### Which strain along [11-20] under uniaxial stress gives MgGeN2 (R-3m) the wanted uniaxial stress

This search sought the strain along [11-20] under uniaxial stress giving MgGeN2 (R-3m) a uniaxial stress of 3.9 GPa, within 0.4 GPa. All runs used PBEsol+D3 with SIESTA. Runs were possible only at -1, -0.5, +0.5 and +1 %.

The search started at -0.5 %, which gave -2.1 GPa.

It is known that more stretching needs more tensile stress. Because the current value was too low, +1 % was chosen next. It gave 3.9 GPa.

This was within the tolerance, and the search for 3.9 GPa ended after two runs.